## Search for the pressure that gives CaLi2SiO4 (I-42m) the wanted density

Using UPET 0.3.1 with PET-MAD-S 1.6, a series of runs for CaLi2SiO4 (I-42m) was made to locate the pressure that gives a density of 3.054 g/cm³ to within 0.010 g/cm³. Runs are restricted to 0, 2.5, 5, 7.5 and 10 GPa.

The search begins at 0 GPa, where the result is 2.975 g/cm³. So far the result is too low, and pressure raises the density. The search therefore moves to 5 GPa, where the value is 3.119 g/cm³.

Joining the last two runs by a straight line gives an estimate of about 2.7 GPa, and the closest setting that can be used, 2.5 GPa, gives 3.051 g/cm³. That is close enough to 3.054 g/cm³, and the search concludes after three runs.